At which biaxial strain in the (001) plane does the band gap of BeTe (zinc blende) come to 1.66 eV, within 0.01 eV? We answered this with PBEsol calculations in VASP. Only 0, +0.75, +1.5 and +2.25 % are available as settings for the runs.

We started at 0 %. This gives 1.83 eV. The result of the first run was too high. That run used a setting at the end of the range, so only one side was left to search. With +0.75 %, the value was 1.74 eV. A straight line through the last two runs reaches the target at about +1.42 %. The nearest available setting is +1.5 %, which gives 1.66 eV. The target was 1.66 eV, and this result is within the tolerance. The search ended after three runs.

The following table gives every run, in the order in which it was carried out.

| strain (%) | band gap (eV) |
|---|---|
| 0 | 1.83 |
| 0.75 | 1.74 |
| 1.5 | 1.66 |